This search goes through 14 films with (11-20) faces to find one with a surface energy of 1.517 J/m², within 0.080 J/m². Candidates are calculated one by one with PBE, using Quantum ESPRESSO. Earlier calculations give the mean nearest-neighbour distance of each candidate, as listed below.

| candidate | crystal structure | film | mean nearest-neighbour distance (Å) |
|---|---|---|---|
| LiTaO3(11-20) | R-3 | 10.5 Å | 1.9186 |
| GaCuO2(11-20) | P6_3/mmc | 6.0 Å | 1.8660 |
| VB2(11-20) | P6/mmm | 4.5 Å | 1.8982 |
| La2AgIrSb2(11-20) | R3m | 7.1 Å | 2.7539 |
| Al3CuIr(11-20) | P3m1 | 6.3 Å | 2.4888 |
| SnGeSiC(11-20) | R3m | 5.7 Å | 2.0621 |
| MgZnO2(11-20) | R-3m | 6.1 Å | 2.0096 |
| LaLuO3(11-20) | P3m1 | 7.5 Å | 2.1657 |
| Pb2TeSe(11-20) | R-3m | 4.5 Å | 2.9114 |
| BaCuP(11-20) | P6_3/mmc | 4.2 Å | 2.5128 |
| Ga2BiSb(11-20) | R3m | 8.9 Å | 2.7097 |
| AuPdSn2(11-20) | P-3m1 | 6.3 Å | 2.7295 |
| ZrHfN2(11-20) | P-6m2 | 4.8 Å | 2.1157 |
| YInN2(11-20) | R-3m | 6.9 Å | 2.2202 |

Earlier results for films with (11-20) faces show that those with a larger mean nearest-neighbour distance mostly have a lower surface energy. This rule guides the choice of the next candidate. The first candidate is ZrHfN2(11-20). Its surface energy comes out as 2.436 J/m². This is too high, so the next candidate should have a larger mean nearest-neighbour distance. We take Al3CuIr(11-20), whose mean nearest-neighbour distance is 2.4888 Å. It gives 1.473 J/m². This result is within the tolerance, so this is the crystal being sought.